Aim: to find which of 10 films with (11-20) faces that contain germanium has an electron affinity of 3.49 eV, within 0.07 eV. The electron affinity is calculated with PBEsol in GPAW 26.7.0, one candidate at a time.

Earlier calculations give the following values of band gap for the candidates.

| candidate | crystal structure | film | band gap (eV) |
|---|---|---|---|
| Si2GeSnC2(11-20) | P3m1 | 5.2 Å | 0.000 |
| MgGeSe3(11-20) | R3c | 13.2 Å | 0.551 |
| Ge2SnS3(11-20) | P3m1 | 3.8 Å | 1.107 |
| ZnGeN2(11-20) | P3m1 | 4.8 Å | 0.560 |
| SiGe3(11-20) | P3m1 | 11.8 Å, H-capped | 0.853 |
| CdGeAsP(11-20) | R3m | 8.1 Å | 0.201 |
| Si3GeSn2(11-20) | P3m1 | 8.3 Å, H-capped | 1.140 |
| SiGe2Sn(11-20) | R3m | 4.1 Å, H-capped | 1.832 |
| SiGe2Pb(11-20) | P3m1 | 4.2 Å | 0.368 |
| ZnGeAs2(11-20) | R3m | 8.0 Å | 0.204 |

The choice is guided by earlier results for films with (11-20) faces that contain germanium: in most of them, a larger band gap is accompanied by a smaller electron affinity.

First to be calculated is ZnGeAs2(11-20), with 4.68 eV.

Above target. Next: Ge2SnS3(11-20), larger band gap (1.107 eV). Result: 3.81 eV.

Too high. Moving to a larger band gap, the search takes Si3GeSn2(11-20), whose band gap is 1.140 eV, and obtains 3.45 eV.

The result matches the target of 3.49 eV, so this crystal is the one looked for, found after three runs.